The aim is the thickness of a film with (10-10) faces at which CdSe (wurtzite) has an electron affinity of 5.09 eV (tolerance 0.05 eV). Runs were done with LDA in GPAW. Before these calculations, all crystal structures were relaxed with PBE. The setting can only take the values 3.8, 7.6, 11.4 and 15.2 Å.

A first run at 11.4 Å yields 4.96 eV. Too low. With a single point the direction is unknown, so a second run at 7.6 Å: 4.75 eV. That step went the wrong way, so next is 15.2 Å, on the other side: 5.10 eV. That is within the tolerance of the target, so the search stops here after three runs.